Question: at which biaxial strain in the (0001) plane does the mean nearest-neighbour distance of ZnSiN2 (R-3m) reach 1.9756 Å, within 0.0020 Å? Calculations with PET-OMAD-S in UPET 0.3.1 are used to answer it. Runs are available only at -1.6, -0.8, 0, +0.8 and +1.6 %.

Run 1 was made at 0 % and gave 1.9844 Å. The value so far is too high. Since stretching a crystal usually moves its atoms apart, the next run moves to -1.6 %, which gives 1.9678 Å. From the last two points, a linear estimate places the target at about -0.85 %. The run at -0.8 %, the closest setting, returns 1.9759 Å. Since this is within tolerance, the search ends after three runs.